**A target band gap among crystals of three elements**

Target: a band gap of 1.707 eV, within 0.200 eV, among 10 crystals of three elements. Candidates were calculated one by one with LDA in GPAW 26.7.0 with local orbitals. The geometries used here come from an earlier relaxation with PBEsol. The table lists the known mean atomic mass of every candidate.

\begin{tabular}{lr}
\hline
candidate & mean atomic mass (u) \\
\hline
Cs2TeI6 (Fm-3m) & 128.31 \\
CdSiO3 (Cm) & 37.70 \\
Cu3AuGe4 (P2/m) & 84.77 \\
Si2GeO6 (C2) & 24.98 \\
ZrSi2O6 (C222) & 27.04 \\
SnSiO4 (Cmmm) & 35.13 \\
AgReO4 (I4\_1/a) & 59.68 \\
Sc2Si2O7 (C2/m) & 23.46 \\
Ga2CuSn (Pmm2) & 80.43 \\
CoBiS3 (P4mm) & 72.82 \\
\hline
\end{tabular}

For crystals of three elements, earlier results show that a higher mean atomic mass mostly goes with a smaller band gap. The choice of candidate follows this.

For Cu3AuGe4, the first candidate, the band gap is 0.000 eV. Too low. A lower mean atomic mass should help, so AgReO4 (59.68 u) comes next, giving 1.658 eV. That identifies the crystal sought, and no further candidates are needed.